# Ta2NiS5 (Cmcm): steering its density with the biaxial strain in the (010) plane

At which biaxial strain in the (010) plane does the density of Ta2NiS5 (Cmcm) reach 6.67 g/cm³, to within 0.01 g/cm³? Calculations with LDA in SIESTA 5.4.2 answer the question. The available runs cover -0.5, 0, +0.5 and +1 % and nothing in between.

At 0 %, the first calculation yields 6.72 g/cm³.

It is known that stretching a crystal usually lowers its density. With the current value too high, the search moves to +0.5 % and obtains 6.67 g/cm³. This result falls inside the tolerance, and the search stops here.